**The density of Hf4CoP (P4/mcc) as a function of strain along [001] under uniaxial stress**

For Hf4CoP (P4/mcc), we want the strain along [001] under uniaxial stress at which its density equals 12.611 g/cm³ within 0.008 g/cm³. Runs with r2SCAN in VASP settle this. The settings available for the runs were -2.25, -1.5, -0.75 and 0 %, and no others.

At 0 %, the first calculation gives 12.557 g/cm³. The value so far is too low. Since stretching a crystal usually lowers its density, the next setting should lie on the side that corrects this, so we try -0.75 %, which gives 12.608 g/cm³. Since the result now agrees with the target within the tolerance, no further runs are needed.